Which of these 8 sheets that contain selenium has a band gap of 1.34 eV, give or take 0.06 eV? One candidate at a time, rev-vdW-DF2 calculations in Quantum ESPRESSO answer that.

Here is the mean nearest-neighbour distance for each candidate, taken from earlier calculations:

```
candidate,form,mean nearest-neighbour distance (Å)
HfSnTe2Se2,single layer,2.7435
PtSeS,single layer,2.4359
GaSe,"parallel, Se over Ga",2.4668
HfWSe4,2 layers,2.5831
WSeS,2 layers,2.4625
ZrHfSe3S,3 layers,2.6182
SnPbTeSe2,2 layers,2.8553
Ge2Sb2Se5,single layer,2.8057
```

Earlier results for sheets that contain selenium show that those with a larger mean nearest-neighbour distance mostly have a smaller band gap, which helps guide the choice.

1. Starting with SnPbTeSe2, the result is 0.00 eV.
2. With the last result too low, GaSe follows (mean nearest-neighbour distance 2.4668 Å, which is smaller), and it gives 1.34 eV.

Close enough: this is the crystal that was wanted.